The question here is at which share of As replaced by Sb the density of GaIn3As4 (Pmm2) reaches 5.59 g/cm³, within 0.01 g/cm³. I answered it with PET-OMat-S+D3(BJ) calculations in UPET 0.3.1. Keep in mind that we can run it at 0, 12.5, 50, 75 and 100 %, and at no other setting.

The first setting tried was 12.5 %, and it gave 5.49 g/cm³. That is too low, and from one run alone it isn't clear which way to go, so the second run was at 0 %. It gave 5.47 g/cm³. The linear estimate from the two latest runs is about 75 %. At 75 %, the nearest setting available, the result was 5.59 g/cm³. This result is close enough to 5.59 g/cm³, so no further runs are needed. The search took three runs in total.